Calculations with SevenNet-0 in SevenNet were used to find the pressure that brings the lattice parameter a of Mg2Zn3O5 (R-3m) to 2.9926 Å within 0.0030 Å. Calculations are available only at 0, 3, 6 and 9 GPa.

The initial calculation at 3 GPa yields 3.0261 Å.

Because pressure usually shortens the lattice parameters and the present value is too high, setting 9 GPa was taken next. It gave 2.9930 Å.

The deviation from the target of 2.9926 Å is within the tolerance, and the search ends after two runs.